At which biaxial strain in the (010) plane does the strain normal to the plane of WMo3S8 (Imm2) reach -0.63 %, within 0.09 %? I answer this question with calculations using optB88-vdW in CP2K. The available data are limited to the settings -2, -1, +1 and +2 %.

I started the search at -1 %, where the value comes out as 0.45 %. It is known that a crystal that is stretched in a plane usually gets thinner across it. With the current value too high, this points me towards +2 %, where the result is -0.87 %.

On a linear estimate from the last two runs, the target lies at about +1.5 %. The next run was therefore at +1 %, which is as close as the settings allow, and it gives -0.44 %. Since the results for +1 % and +2 % enclose the target of -0.63 % and no setting lies between these two, the search cannot go further, although neither result is within the tolerance. A linear estimate puts the target at about +1.4 %. The best available setting is +1 %, with -0.44 %.